# Effective electron mass of crystals of four elements: search for a set value

Task: among 11 crystals of four elements, find one with an effective electron mass of 0.444 mₑ (tolerance 0.020 mₑ). Method: PBEsol, in VASP 6.6.1, one candidate per run. For each candidate, the band gap is already available from earlier calculations:

```
candidate            band gap (eV)
Al4GaSb2As3 (I-4m2)           0.64
ZrHf2GeO8 (P2)                3.82
SiGe2PbO8 (P3m1)              1.24
Li8SiSnO8 (Amm2)              3.33
Cu2GePbS4 (I-4)               0.49
Mg3ZnHg2Se6 (P1)              0.93
SrZr2SnO6 (Amm2)              3.29
K4TiCO6 (C2)                  3.70
Na2AlGaO4 (C2/m)              3.77
HfSi2GeO8 (P3)                4.56
Ba2AlSbO6 (P4/mmm)            0.38
```

Among crystals of four elements, a larger band gap has mostly gone with a larger effective electron mass in earlier results. The choice of candidate follows this trend.

First candidate: Al4GaSb2As3, with an effective electron mass of 0.122 mₑ. Below the target, so the choice moves to a larger band gap. SrZr2SnO6 (3.29 eV) gives 0.714 mₑ. Too high. Next candidate, smaller in band gap: SiGe2PbO8 (1.24 eV), with 0.426 mₑ. This meets the target of 0.444 mₑ, so the search ends with this crystal.